## Crystals that contain tantalum screened for a target density of states near the Fermi level

We search 10 crystals that contain tantalum for one whose density of states near the Fermi level equals 0.66 states/eV per atom within 0.03 states/eV per atom. Each candidate requires a calculation with revPBE, carried out in GPAW. The crystal structures had been relaxed with r2SCAN before these calculations. The table below lists the candidates together with their mean atomic mass, which is already known.

```
candidate  structure  mean atomic mass (u)
TaPtIrW         Pmm2                188.02
Ba2TaPO6      P4/mmm                 58.26
HfTa3C4         C2/m                 96.17
TaNbWC3         I4mm                 82.29
TaVS5           I4mm                 56.03
TaSbS5          I4mm                 66.14
Ba2TaAsO6     P4/mmm                 62.65
TaWC2           Pmm2                 97.20
Ba2TaBiO6     P4/mmm                 76.06
Ta3Ga           Cmmm                153.14
```

Among crystals that contain tantalum, a higher mean atomic mass has mostly been found together with a higher density of states near the Fermi level in earlier results. The search makes use of this.

1. The calculation for HfTa3C4, the first candidate, yields 0.29 states/eV per atom.
2. The result falls short of the target. The next candidate therefore has a higher mean atomic mass: TaPtIrW (188.02 u), which gives 0.68 states/eV per atom.

With this value the target of 0.66 states/eV per atom is met within the tolerance, and this crystal is taken as the one sought.